The aim was a volume per atom of 25.7 Å³ for GaInSbP (P3m1), with a tolerance of 0.1 Å³, reached by varying the pressure. All runs were done in Quantum ESPRESSO at the PBEsol level. Runs were available for 0, 1.5, 3 and 6 GPa, and only for these.

The run at 6 GPa came first and yielded 24.6 Å³. It is known that pressure lowers the volume per atom. With the value too low, 3 GPa was chosen next and gave 25.6 Å³. The search ended here, since the result was within the tolerance.